Screening crystals of space group P-43m that contain antimony for a target band gap

The goal is a band gap of 1.047 eV, to within 0.040 eV, among 10 crystals of space group P-43m that contain antimony. Candidates are calculated one after another with PBEsol in the unnamed plane-wave code. Previous calculations provide the volume per atom for each candidate, shown in the table.

| candidate | volume per atom (Å³) |
|---|---|
| In4Bi3Sb | 37.1 |
| NaLuRhSb | 20.3 |
| In4SbAs3 | 29.8 |
| ZrTi3Co4Sb4 | 16.9 |
| Lu3YNi4Sb4 | 19.9 |
| Sc4Pd3PtSb4 | 20.8 |
| La4Pt4Bi3Sb | 26.7 |
| GaIn3Sb4 | 33.1 |
| Zr3TiCo4Sb4 | 17.8 |
| V4Fe4Bi3Sb | 16.4 |

In earlier results for crystals of space group P-43m that contain antimony, volumes per atom and band gaps mostly move in opposite directions: a larger volume per atom, a smaller band gap. The selection follows this trend.

1. The first candidate is Sc4Pd3PtSb4, with a band gap of 0.174 eV.
2. The value falls short of the target, so the next candidate has a smaller volume per atom. ZrTi3Co4Sb4, at 16.9 Å³, gives 1.030 eV.

That is the crystal sought. Search complete after two runs.